This section identifies which of 8 crystals that contain rubidium has a volume per atom of 12.9 Å³, within 0.2 Å³. The volume per atom is calculated for one candidate at a time with PBE+U in VASP 6.6.1.

For each candidate, the mean atomic mass is available in advance:

```
candidate,structure,mean atomic mass (u)
RbCa2V3O10,P4/mmm,30
Rb2V2OF10,P2/c,32
Rb3MnNi2F9,P6_3/mmc,40
Rb2K2Mn3O5,P-1,41
Rb3FeF6,Fm-3m,43
RbLaV2O7,P4/mmm,40
Rb2CoGe2O6,C222_1,43
Rb2Ti3CrO9,C2/m,34
```

The choice of candidates rests on a trend seen in earlier results for crystals that contain rubidium, where a higher mean atomic mass mostly comes with a larger volume per atom.

The first candidate is Rb2V2OF10, with a volume per atom of 18.4 Å³.

The value lies above the target. The search therefore moves to RbCa2V3O10, with a lower mean atomic mass of 30 u, and obtains 12.8 Å³.

This crystal thus meets the target of 12.9 Å³ within the tolerance and ends the search after two runs.